**Thickness of a film with (010) faces as a control on the mean nearest-neighbour distance of MoAs2 (C2/m)**

The aim is to find the thickness of a film with (010) faces at which MoAs2 (C2/m) attains a mean nearest-neighbour distance of 2.531 Å, to within 0.001 Å. Calculations with PBEsol in the unnamed code provide the answer. We restrict the runs to 4.9, 6.6, 8.2 and 9.8 Å, and no intermediate settings are computed.

The first run, at 6.6 Å, gives 2.533 Å.

The value lies above the target. One run alone does not reveal the direction, so we try 9.8 Å next and obtain 2.527 Å.

Between 6.6 Å and 9.8 Å the result crosses the target, so we run 8.2 Å next. It yields 2.530 Å.

The value now falls within the tolerance, which ends the search after three runs.